Our target is a mean nearest-neighbour distance of 2.7716 Å for BiSBr (Pnma), within 0.0004 Å. We vary the strain along [001] under uniaxial stress and calculate each setting with PBE+D3(BJ) in GPAW 26.7.0. The answer has to come from a fixed set of settings, because runs are possible only at -2.4, -1.2, 0, +1.2 and +2.4 %.

Our first setting is 0 %. It gives 2.7677 Å.

The value so far is too low. Since stretching a crystal usually moves its atoms apart, we move to +2.4 %, which gives 2.7716 Å. The result matches 2.7716 Å within the tolerance, which ends the search.